## A search of crystals of four elements for a given minimum direct gap

The task is to find, among 14 crystals of four elements, one with a minimum direct gap of 0.81 eV ± 0.06 eV. Candidates are calculated one after another with LDA in VASP 6.6.1. The geometries come from a prior relaxation with rev-vdW-DF2, a method other than the one used for the properties.

The table gives the known mean atomic mass of all candidates.

```
candidate            mean atomic mass (u)
WMo3Te6Se2 (P3m1)                  116.27
Ge2BiAsTe5 (P3m1)                  118.57
GaGe2SbS5 (P3m1)                    55.23
AlB3AsN3 (Imm2)                     22.04
Ge2SbSe2I3 (Cmcm)                  100.71
ScGe2SbS5 (P3m1)                    52.48
Ge2Bi3SbTe8 (Pm)                   136.77
Ge4Te2SeS (P2_1/m)                  82.09
AlB3SbN3 (Imm2)                     27.90
GeBi2Sb2Te7 (P-3m1)                135.61
AlGe2SbS5 (P3m1)                    50.48
ScGe2SbTe5 (P3m1)                  105.55
Ge2BiSbS5 (P3m1)                    70.70
AlB3PN3 (Imm2)                      16.55
```

Among crystals of four elements, a higher mean atomic mass has mostly gone together with a smaller minimum direct gap in earlier results. The search uses this as a guide.

We start with GeBi2Sb2Te7. Its minimum direct gap comes out as 0.19 eV. The result lies below the target, which points to a lower mean atomic mass. The next candidate is Ge2SbSe2I3, with 100.71 u, and it gives 0.82 eV. With this the search is complete. This crystal meets the target of 0.81 eV within the tolerance.